The task is to find, among 10 crystals of space group P3m1 that contain sulfur, one with a minimum direct gap of 3.1 eV within 0.1 eV. The minimum direct gap is calculated with r2SCAN0 in VASP, candidate by candidate. Relaxation of the structures was done earlier, with PBEsol. Known mean atomic masses of the candidates:

| candidate | mean atomic mass (u) |
|---|---|
| Zn2HgTe2S | 103.1 |
| Cd2HgTe2S | 118.8 |
| CdS | 72.2 |
| Zn2TeS | 72.6 |
| MgCdS2 | 50.2 |
| Mg2TeS | 52.1 |
| Mg2HgTe2S | 89.4 |
| Na3LiS4 | 25.5 |
| Cd2TeS | 96.1 |
| HgPb2Te2S | 150.4 |

The choice is guided by earlier results for crystals of space group P3m1 that contain sulfur: there, a higher mean atomic mass mostly means a smaller minimum direct gap.

The first calculation, for Cd2TeS, gives 1.9 eV. The result is below the target, so the next candidate has a lower mean atomic mass. MgCdS2, at 50.2 u, gives 4.1 eV. Linear estimate from the last two results: mean atomic mass about 71.1 u. Nearest remaining: CdS, with 72.2 u, giving 3.1 eV. This crystal fits the target within tolerance, so the search stops here.